### Identifying crystals of space group C2 that contain oxygen with a target band gap

Using Quantum ESPRESSO 7.5 at the PBE level, we calculate the band gap of 14 crystals of space group C2 that contain oxygen one at a time until a value of 4.74 eV, within 0.10 eV, is found.

The table below gives the formation energy of each candidate, taken from previous calculations.

| candidate | formation energy (eV/atom) |
|---|---|
| K4IrRuO6 | -1.10 |
| Si4GeSnO12 | -2.33 |
| Ba2Zn3PbO6 | -1.72 |
| LaScSi2O7 | -3.15 |
| Si3Ge2O10 | -2.29 |
| Na2HfWO6 | -2.48 |
| MgSc4HfIn2O12 | -2.80 |
| K6TaNbO16 | -1.42 |
| ZrSiGe2O8 | -2.27 |
| RbAgBi2O4 | -1.00 |
| LuScSi2O7 | -3.20 |
| LaLuTa2O8 | -3.23 |
| ScAlSi2O7 | -2.97 |
| HfSn3O8 | -1.78 |

Previous results for crystals of space group C2 that contain oxygen reveal an inverse correlation: those with a higher formation energy mostly exhibit a smaller band gap. This informs the order of evaluation.

Si3Ge2O10 is calculated first and gives 4.43 eV.

Since the result lies below the target, the next candidate should have a lower formation energy. The choice is Na2HfWO6 (-2.48 eV/atom), giving 3.52 eV.

With Na2HfWO6, the result diverges from the target despite the rule of thumb, suggesting that factors other than the formation energy also play a role. The search goes on. Since the result lies below the target, the next candidate should have a lower formation energy. The choice is LuScSi2O7 (-3.20 eV/atom), giving 4.68 eV.

Agreement with 4.74 eV is achieved within the tolerance, identifying this crystal as the one sought.